**Screening of crystals that contain tungsten for a set mean nearest-neighbour distance**

MACE-MPA-0 calculations in MACE are run one candidate at a time to find which of 13 crystals that contain tungsten has a mean nearest-neighbour distance of 2.184 Å, within 0.030 Å. The mean atomic mass of each candidate is already known and is listed below.

| candidate | structure | mean atomic mass (u) |
|---|---|---|
| TaCo6W | P-6m2 | 89.8 |
| Ta4WMo5 | P4/mmm | 138.7 |
| WSb2 | Fdd2 | 142.5 |
| WMoTeO9 | Amm2 | 45.9 |
| TaWB2 | R-3m | 96.6 |
| WSi2 | fluorite | 80.0 |
| WMo2N3 | P-6m2 | 69.6 |
| CrW2O9 | Cmmm | 47.0 |
| Sc2WN2O2 | P-6m2 | 47.7 |
| Ta3W5 | Pmmm | 182.8 |
| Sr2CaWO6 | P2_1/c | 49.5 |
| Ta2W | Fmmm | 181.9 |
| HfTa3W2N6 | Pmm2 | 97.8 |

Earlier results for crystals that contain tungsten show that those with a higher mean atomic mass mostly have a larger mean nearest-neighbour distance, and this guides the choice.

The first candidate is Ta4WMo5, with a mean nearest-neighbour distance of 2.778 Å. Too high. Next comes Sc2WN2O2, whose mean atomic mass is lower at 47.7 u, and it gives 2.108 Å. From a linear estimate through the last two results, the target lies near a mean atomic mass of 58.0 u. The closest remaining candidate is Sr2CaWO6, at 49.5 u, giving 2.109 Å. Too low. Next comes WMo2N3, whose mean atomic mass is higher at 69.6 u, and it gives 2.173 Å. This is within the tolerance of the target, so this crystal is the one sought.